We looked for a density of states near the Fermi level of 1.220 states/eV per atom, within 0.030 states/eV per atom, among 11 films that contain thorium. One candidate at a time was calculated with r2SCAN in the unnamed code.

The following table reports, for each candidate, the mean nearest-neighbour distance obtained in earlier calculations.

```
candidate      crystal structure                    film  mean nearest-neighbour distance (Å)
Th2Ga(101)                I4/mcm                   9.1 Å                               3.0501
Th3LaZn2(110)               Fmm2                   7.3 Å                               2.9905
Th4CuAu(101)                   –  9 Å, Au at the surface                               2.9686
ThPb(11-20)                 R-3m                   8.7 Å                               3.3483
ThReB4(010)                 Cmmm                   9.5 Å                               2.0260
ThPd2Si2(100)             I4/mmm                   8.4 Å                               2.5467
Th2Ag(101)                I4/mcm                  11.3 Å                               3.0870
Th3Y(111)             Cu3Au type                  11.5 Å                               3.4627
ThN(001)               rock salt                  12.8 Å                               2.5058
ThPt2Si2(100)             P4/nmm                   4.3 Å                               2.5298
ThSb(001)              rock salt                   9.4 Å                               3.1032
```

For films that contain thorium, earlier results indicate that the density of states near the Fermi level is mostly higher where the mean nearest-neighbour distance is larger. The choice of candidates follows this trend. The first candidate was ThPt2Si2(100), with a density of states near the Fermi level of 0.705 states/eV per atom. To raise the result, the next candidate needed a larger mean nearest-neighbour distance. ThSb(001), with 3.1032 Å, gave 0.584 states/eV per atom. With ThSb(001), the result moved away from the target. This shows that the mean nearest-neighbour distance is not the whole story. Since the value was below the target, we chose a crystal with a larger mean nearest-neighbour distance. The choice was Th3Y(111), at 3.4627 Å, which gave 1.240 states/eV per atom. It is therefore the crystal that was looked for. The search required three runs.